A search through crystals that contain hafnium for a wanted formation energy

This part of the report searches 13 crystals that contain hafnium for one with a formation energy of -1.512 eV/atom, within 0.100 eV/atom, and the formation energy of each candidate is calculated in turn with SevenNet-l3i5 in SevenNet.

The table below gives the mean nearest-neighbour distance for each candidate, taken from earlier calculations.

| candidate | structure | mean nearest-neighbour distance (Å) |
|---|---|---|
| HfSi2 | Cmcm | 2.5738 |
| Zr2HfNb2N5 | I4mm | 2.2420 |
| HfCoBi | half-Heusler | 2.7663 |
| HfTiSi3Ge | C2 | 2.6285 |
| Hf2NbN3 | P-3m1 | 2.2340 |
| ZrHfTi2N4O2 | P1 | 1.9698 |
| SrCaHf2O6 | I-42m | 2.1753 |
| Hf2TiN3 | P-3m1 | 2.2184 |
| MgHf4Pt | C2/m | 2.9264 |
| HfTa2Ge6 | C222 | 2.6811 |
| HfTi3S8 | Cmmm | 2.3947 |
| Hf2Cd | I4/mmm | 3.0597 |
| ZrHf3Zn4O12 | R3 | 2.0104 |

Among crystals that contain hafnium, previous results suggest that when the mean nearest-neighbour distance is larger, the formation energy is mostly higher too, so this relation was used to select candidates.

Starting with ZrHf3Zn4O12, the formation energy comes out as -2.603 eV/atom.

The result is too low, which points to a larger mean nearest-neighbour distance. The next candidate is therefore HfTi3S8, with a mean nearest-neighbour distance of 2.3947 Å, and it gives -1.237 eV/atom.

The last two results give a straight line that reaches the target at a mean nearest-neighbour distance of roughly 2.3173 Å, and Zr2HfNb2N5, whose mean nearest-neighbour distance of 2.2420 Å is nearest among those left, gives -1.437 eV/atom.

As this falls within the allowed deviation from -1.512 eV/atom, this crystal is the one that was sought, and the search stopped here.